The effective electron mass of B3AsO6 (C2) is to reach 1.348 mₑ, within 0.005 mₑ, by a suitable choice of strain along [001] under uniaxial stress. Calculations with r2SCAN in VASP find it. Only the settings 0, +1, +2 and +3 % can be used for runs.

Start at 0 %: the result is 1.251 mₑ. Result of the first run: too low, at the end of the range. Hence the search continues on the one remaining side, with +2 %, which gives 1.315 mₑ. The last two runs, joined by a straight line, meet the target at about +3.0 %. At +3 %, the nearest setting, the result is 1.347 mₑ. This matches 1.348 mₑ within the tolerance, which ends the search.